The biaxial strain in the (100) plane giving a minimum direct gap of 2.31 eV ± 0.01 eV for PbTiO3 (P4mm) is sought. Runs are made with rSCAN in VASP. The crystal structures had been relaxed beforehand with LDA. Calculations can be carried out at 0, +1.2, +2.4 and +3.6 % and at no other settings.

A first run at 0 % gives 2.22 eV.
With the first value too low and the first setting already at the edge of the range, all remaining candidates lie on one side. The run at +1.2 % followed, giving 2.31 eV.
At +1.2 %, 2.31 eV lies within the tolerance. The search ends after two runs.